### Finding a crystal with a given shear modulus among crystals that contain calcium

This record follows a search through 12 crystals that contain calcium for a shear modulus of 12.5 GPa, within 3.0 GPa. Each candidate is calculated in turn with LDA, using VASP.

The table below lists the volume per atom of each candidate, taken from earlier calculations.

<table>
<tr><th>candidate</th><th>structure</th><th>volume per atom (Å³)</th></tr>
<tr><td>SrCaS2</td><td>R-3m</td><td>23.71</td></tr>
<tr><td>CaLi2</td><td>cubic Laves</td><td>25.58</td></tr>
<tr><td>CaO</td><td>rock salt</td><td>13.14</td></tr>
<tr><td>Ca2MgO3</td><td>P-3m1</td><td>11.68</td></tr>
<tr><td>Ca2TiSnO6</td><td>P4/mmm</td><td>11.88</td></tr>
<tr><td>Ca2ZrSnO6</td><td>P4/mmm</td><td>13.08</td></tr>
<tr><td>CaLa</td><td>P4/mmm</td><td>34.96</td></tr>
<tr><td>SrCaTe2</td><td>P4/mmm</td><td>32.68</td></tr>
<tr><td>CaCl2</td><td>fluorite</td><td>23.18</td></tr>
<tr><td>CaSe</td><td>rock salt</td><td>24.42</td></tr>
<tr><td>CaBe2As2</td><td>P-3m1</td><td>16.80</td></tr>
<tr><td>CaTl</td><td>CsCl type</td><td>26.50</td></tr>
</table>

The choice is guided by what earlier results show for crystals that contain calcium: where the volume per atom is larger, the shear modulus is mostly lower.

The search begins with CaO, and the result is 88.5 GPa. The value is too high, which points to a larger volume per atom. The next choice, SrCaTe2 at 32.68 Å³, yields 25.1 GPa. Since the result exceeds the target, the next choice is CaLa, whose volume per atom of 34.96 Å³ is larger. It yields 12.2 GPa. This crystal meets the target of 12.5 GPa, and the search stops after three runs.